The aim is to find the strain along [010] under uniaxial stress at which the volume per atom of Ta3Nb2C5 (C2/m) comes to 10.90 Å³, within 0.01 Å³, using LDA calculations in VASP. The accessible settings are limited to -1, 0, +1 and +2 %, and no intermediate values can be run.

The first run, at 0 %, gives 10.85 Å³. So far the result is too low, and stretching a crystal usually gives it more volume. This points to +2 % as the next setting, which yields 10.96 Å³. Using a straight line through the last two runs, the estimate is about +0.9 %. The nearest setting, +1 %, yields 10.90 Å³. This meets the target of 10.90 Å³ within the tolerance, and no further runs are needed after three runs.